# Screening crystals that contain zirconium for a target formation energy

Among 12 crystals that contain zirconium, a crystal is sought whose formation energy lies within 0.060 eV/atom of -0.609 eV/atom. The formation energy is obtained candidate by candidate from PET-MAD-S 1.6 calculations in UPET 0.3.1. Earlier calculations provide the mean nearest-neighbour distance for every candidate, as set out in the following table.

```
candidate,mean nearest-neighbour distance (Å)
Zr2HfCN2 (Cmcm),2.2765
ZrAlPd (Imma),2.7398
Zr4HfTaNbN7 (Cm),2.2384
Zr2NbCN2 (Immm),2.2650
ZrHf3Re8 (P3m1),2.7301
ZrTiSi2Ge2 (C2),2.6356
Zr2Rh2BiSb (R3m),2.7128
ZrHfSi2 (P4/mmm),2.6740
ZrTa2Nb3N6 (Cm),2.1935
ZrHf (Cm),3.1536
ZrTa2Au (Ama2),2.7183
ZrNb5CN5 (P3m1),2.2077
```

The choice among the candidates draws on earlier results for crystals that contain zirconium, in which those with a larger mean nearest-neighbour distance mostly also have a higher formation energy. The first candidate is ZrTa2Au, whose formation energy comes out as -0.129 eV/atom. The last result is too high, so a crystal with a smaller mean nearest-neighbour distance was taken next: ZrHfSi2, with a mean nearest-neighbour distance of 2.6740 Å. It gave -0.651 eV/atom. The result matches the target of -0.609 eV/atom, so this is the crystal that was looked for.